Question: which of 12 crystals with the fluorite structure has a lattice parameter a of 6.60 Å, within 0.08 Å? Method: PBEsol in VASP, one candidate per run.

The mean atomic mass is available for all candidates before the search. The list follows.

\begin{tabular}{lr}
\hline
candidate & mean atomic mass (u) \\
\hline
PbSe2 & 122 \\
CdSe2 & 90 \\
AgO2 & 47 \\
SnH2 & 40 \\
SnSe2 & 92 \\
MoTe2 & 117 \\
TcN2 & 42 \\
OF2 & 18 \\
SnS2 & 61 \\
ScB2 & 22 \\
TiTe2 & 101 \\
SnO2 & 50 \\
\hline
\end{tabular}

For crystals with the fluorite structure, the mean atomic mass and the lattice parameter a mostly rise together. Earlier results show this. The choice of the next candidate follows it. The first run is for PbSe2. Its lattice parameter a is 6.98 Å. The result is above the target. The next candidate should have a lower mean atomic mass. TiTe2, at 101 u, gives 6.76 Å. By a straight line through the last two results, the target lies at a mean atomic mass of about 86 u. Among those not yet calculated, CdSe2 is closest, with 90 u. Its result is 6.60 Å. CdSe2 gives 6.60 Å, which matches 6.60 Å within the tolerance. The search used three runs.